The question here is which strain along [0001] under uniaxial stress brings the density of NbN (NiAs type) to 8.234 g/cm³ within 0.007 g/cm³, and we address it with PBE in Quantum ESPRESSO 7.5. Because the runs could be performed only at -1, 0, +1 and +2 %, the search for the wanted value is restricted to these settings.

The search opens with a run at 0 %, which gives 8.283 g/cm³. The value so far was too high. Because stretching a crystal usually lowers its density, the next run used +2 %, which gave 8.185 g/cm³. Following a linear estimate of about +1.0 % from the last two runs, we take the closest available setting, +1 %, which gives 8.234 g/cm³. The value is therefore acceptable, and the search concludes after three runs in total.